Calculations with PET-OMAD-S in UPET serve to find the biaxial strain in the (001) plane at which the mean nearest-neighbour distance of Sr3Ca3Au2Hg2 (Amm2) equals 3.1863 Å within 0.0020 Å. Calculations are available only at -1, 0, +1 and +2 %.

A first calculation at 0 % gives 3.1631 Å.

The value so far is too low. Since stretching a crystal usually moves its atoms apart, the next setting is +2 %, which gives 3.1860 Å.

This falls within the tolerance, which concludes the search.